Which of 11 crystals of four elements has a maximum zone-centre phonon frequency without LO shift of 788.7 cm⁻¹, within 20.0 cm⁻¹? To answer this, the maximum zone-centre phonon frequency without LO shift is computed with MACE-MPA-0+D3(BJ), using MACE 0.3.16, for one candidate at a time. The following table summarizes the volume per atom of the candidates, as obtained in earlier calculations.

```
candidate            volume per atom (Å³)
ZnBeHgTe3 (Cm)                     28.137
Sr2HfSnO6 (I4/m)                   13.514
GaIn7Te4Se4 (Pm)                   31.984
ZrTi5N4O6 (Cm)                     11.996
ScBiSO2 (I4mm)                     15.304
Hf2SiGeO8 (I-4)                    10.094
Mg4ZrSnO8 (P2/m)                   11.492
Nb2PbAs2O9 (I4/mmm)                13.058
SiGeSn2O8 (C2)                     16.178
CuBiCl2O (Cmcm)                    18.378
Mg4SiSnO8 (F-43m)                  10.573
```

Among crystals of four elements, a larger volume per atom has mostly gone with a lower maximum zone-centre phonon frequency without LO shift in earlier results, and the search makes use of this.

The first calculation is made for Mg4ZrSnO8 and yields 682.0 cm⁻¹. The value falls short of the target. The next choice is Hf2SiGeO8, which has a smaller volume per atom of 10.094 Å³, and the calculation gives 820.4 cm⁻¹. A linear estimate from the last two results suggests a volume per atom of roughly 10.414 Å³. The closest remaining candidate is Mg4SiSnO8 (10.573 Å³), which yields 774.8 cm⁻¹. Since this result is within the tolerance of the target value, the search among the candidates is complete.